**Elastic constant C44 among crystals that contain vanadium**

Target: elastic constant C44 of 188 GPa, tolerance 9 GPa, among 11 crystals that contain vanadium. Elastic constant C44 is computed per candidate, using r2SCAN in VASP 6.6.1. For each candidate, formation energy is already known from earlier calculations:

```
candidate	structure	formation energy (eV/atom)
VRu3	Cu3Au type	-0.0936
VC	rock salt	-0.5933
VRh3	Cu3Au type	-0.4163
HfV3C4	Pm-3m	-0.5905
TaV2N3	R32	-1.3527
VSi	rock salt	0.0239
VN	WC type	-1.3864
VFeSb	half-Heusler	-0.1169
V2Sn	I4/mmm	-0.0879
VRu	CsCl type	-0.2744
VMo	CsCl type	-0.1342
```

Among crystals that contain vanadium, earlier results link a higher formation energy to a lower elastic constant C44 in most cases. The search uses this to pick the next candidate. Run 1, VN: 283 GPa. The result is above target, so HfV3C4, with a higher formation energy of -0.5905 eV/atom, is next. It gives 188 GPa. The result is close enough to 188 GPa, so this crystal is the one. Search finished.